Finding the biaxial strain in the (0001) plane that gives Zn2SeS (P3m1) a chosen mean nearest-neighbour distance

At which biaxial strain in the (0001) plane does the mean nearest-neighbour distance of Zn2SeS (P3m1) reach 2.4149 Å, to within 0.0010 Å? Calculations with PET-OMat-S in UPET answer the question. The available runs cover -1, 0, +1 and +2 % and nothing in between.

A first run at 0 % returns 2.3995 Å.

So far the result is too low, and stretching a crystal usually moves its atoms apart. That points the search toward +1 %, where the value becomes 2.4073 Å.

A straight line through the last two runs reaches the target at about +2.0 %. The nearest available setting is +2 %, which gives 2.4149 Å.

This result falls inside the tolerance, and the search stops here.